For HfNiGe2 (Pmn2_1), the biaxial strain in the (100) plane is varied until the in-plane stress reaches 2.32 GPa within 0.50 GPa. Each run is a PET-OMAD-S calculation in UPET. The data set covers -3, -1.5, +1.5 and +3 % and no intermediate settings.

The first run, at -3 %, gives -4.87 GPa. The value so far is too low. Since more stretching needs more tensile stress, the next run uses +1.5 %, which gives 2.40 GPa. That result is close enough to 2.32 GPa, and the search stops after two runs.